The question here is which of 12 crystals that contain sulfur has a band gap of 1.29 eV, within 0.04 eV. We calculate the band gap for one candidate at a time with SG4 in VASP 6.6.1. We relaxed the structures with r2SCAN+D3(BJ) first and then ran the calculations on them.

We already have the mean atomic mass for each candidate, so we list it here:

```
candidate            mean atomic mass (u)
ZrSn2Se2S4 (C2/m)                    68.3
H2C7S6 (P-1)                         18.6
PtSn2Se2S4 (C2/m)                    79.9
GaInS3 (Cmc2_1)                      56.1
ZrS2 (CdI2 type)                     51.8
H2C3S2 (P2_1/c)                      14.6
H5C9SClO (P-1)                       11.6
H2C5S2BrN2 (P2_1/c)                  19.5
Zr2PtS6 (P-31m)                      63.3
HfSn2Se2S4 (C2/m)                    78.0
ZrPt2S6 (P-31m)                      74.9
PtS2 (CdI2 type)                     86.4
```

Earlier results for crystals that contain sulfur show that those with a higher mean atomic mass mostly have a smaller band gap. We use that to pick the next candidate. The first candidate is H2C7S6, and its band gap comes out as 1.01 eV. That is too low, so we pick a crystal with a lower mean atomic mass next: H5C9SClO, whose mean atomic mass is 11.6 u. It gives 1.27 eV. The result falls inside the tolerance, so this crystal is the one we were after.